Dependence of the mean nearest-neighbour distance of WSi2 (I4/mmm) on the thickness of a film with (001) faces

The question here is which thickness of a film with (001) faces gives WSi2 (I4/mmm) a mean nearest-neighbour distance of 2.5676 Å, within 0.0030 Å. It is answered by a series of PBEsol calculations in Quantum ESPRESSO. Calculations are available only at the settings 3.9, 7.8, 11.7 and 15.6 Å.

Starting at 11.7 Å, the calculation produces 2.5572 Å.

The first result falls short of the target. To learn which way the value changes, a second run is made at 15.6 Å, and it yields 2.5663 Å.

Since this value is within the tolerance of the target value, no further runs are needed.